Setting the mean nearest-neighbour distance of Bi2Sb2Te3Se3 (Pm) through the share of Te replaced by S

To find the share of Te replaced by S for which the mean nearest-neighbour distance of Bi2Sb2Te3Se3 (Pm) is 2.93 Å (within 0.01 Å), I ran a series of PET-MAD-S 1.6+D3(BJ) calculations in UPET 0.3.1. Only 0, 33.3, 66.7 and 100 % can be used as settings.

The first run, at 100 %, gives 2.77 Å. The value from the first run, taken at an end of the range, was too low. The settings left to try all lie on the same side of it. Of these, 33.3 % is next, with a result of 2.90 Å.

The last step went in the right direction but not far enough, so I continued to 0 %. It gives 2.93 Å. This falls within the tolerance, which ends the search after three runs.